### Target effective hole mass of KSrVO4 (Pnma): scan over biaxial strain in the (100) plane

We searched for the biaxial strain in the (100) plane that brought the effective hole mass of KSrVO4 (Pnma) to 2.19 mₑ, within 0.02 mₑ, using rSCAN calculations in VASP. Structural relaxation had been carried out earlier with PBE, and the relaxed structures were used as given. Runs could be carried out only at -3, -1.5, 0 and +1.5 %.

A first run was made at 0 %. It gave 2.30 mₑ.
This came out too high, but one run alone did not show the direction, so a second run followed at +1.5 %, giving 2.44 mₑ.
A linear estimate from the last two runs put the target at about −1.2 %, so we ran at −1.5 %, the closest setting available. It gave 2.18 mₑ.
This was within the tolerance, and the search ended there.